Lattice parameter a of TiAu (P4/nmm) as a function of share of Au replaced by Ag

The aim is to find the share of Au replaced by Ag at which TiAu (P4/nmm) has a lattice parameter a of 3.280 Å, within 0.001 Å. Method: HSE06 in the unnamed plane-wave code. The available settings are 0, 6.25, 12.5 and 25 %, and no others can be run.

A run at 0 % yields 3.296 Å. Starting at the extreme setting left a value that is too high. Every remaining setting lies on one side. The next run uses 6.25 % and gives 3.284 Å.

The last step went the right way but not far enough. At 12.5 %, further on, the result is 3.280 Å. This meets the target of 3.280 Å within the tolerance, and the search ends after three runs.